Tuning the in-plane stress of InCu7O4 (C2/m) through the biaxial strain in the (001) plane

To find the biaxial strain in the (001) plane that gives InCu7O4 (C2/m) an in-plane stress of 0.220 GPa (within 0.050 GPa), I ran MACE with MACE-MPA-0 at several settings. Keep in mind that the settings are limited to -1, -0.5, +0.5 and +1 %.

First I tried −0.5 %. The result was −0.223 GPa.
The value so far is too low. We know that more stretching needs more tensile stress. So I tried +0.5 % next. It gives 0.223 GPa.
This lies within the tolerance of the target. The search took two runs.
Interpolating between runs, exactly 0.220 GPa would be reached at about +0.493 %.